The volume per atom of Cu2ZnSnS4 (I-42m) depends on the biaxial strain in the (100) plane. The setting at which it reaches 21.71 Å³, within 0.02 Å³, is located here by calculations with RPBE in SIESTA 5.4.2. It should be understood that results can be obtained solely at 0, +0.8, +1.6 and +2.4 %.

The first run, at +2.4 %, gives 22.12 Å³. At this stage the result is too high. It is known that stretching a crystal usually gives it more volume, and the search therefore moves to +1.6 %, where the value is 22.00 Å³.

According to a straight line through the last two points, the target lies at about -0.33 %. Of the available settings, 0 % is nearest. It yields 21.72 Å³. It agrees with the target of 21.71 Å³ within the tolerance, which concludes the search.